Calculations with PBE in Quantum ESPRESSO 7.5 are used to determine the biaxial strain in the (001) plane at which ZrTi2Pb3O9 (P4mm) has a minimum direct gap of 2.66 eV, within 0.02 eV. Calculations are available only at -0.75, 0, +0.75 and +1.5 %, so the question can be answered only for these settings.

A first calculation is made at −0.75 % and gives 2.89 eV. Because the opening run at the extreme end of the range already produced a value above the target, the search could move in one direction only. At 0 % the result was 2.83 eV. A straight line through the last two runs reaches the target at about +2.12 %. The nearest available setting is +1.5 %, which gives 2.47 eV. Drawing a straight line through the two most recent results puts the target near +0.71 %. The closest setting that can be used, +0.75 %, yields 2.66 eV. The result is close enough to the target value of 2.66 eV, so the search ends after four runs.